# Finding the biaxial strain in the (10-10) plane at which Si4GeSn2C5 (P3m1) reaches a target mean nearest-neighbour distance

Question: what biaxial strain in the (10-10) plane gives Si4GeSn2C5 (P3m1) a mean nearest-neighbour distance of 1.988 Å, within 0.001 Å? The runs below use PBEsol as implemented in GPAW. The settings I can compute are limited to 0, +1.2, +2.4 and +3.6 %.

The first run, at 0 %, gives 1.982 Å. Result so far: too low. It is known that stretching a crystal usually moves its atoms apart, which points to +1.2 %. That run gives 1.987 Å. That is within the tolerance, so the search ends here.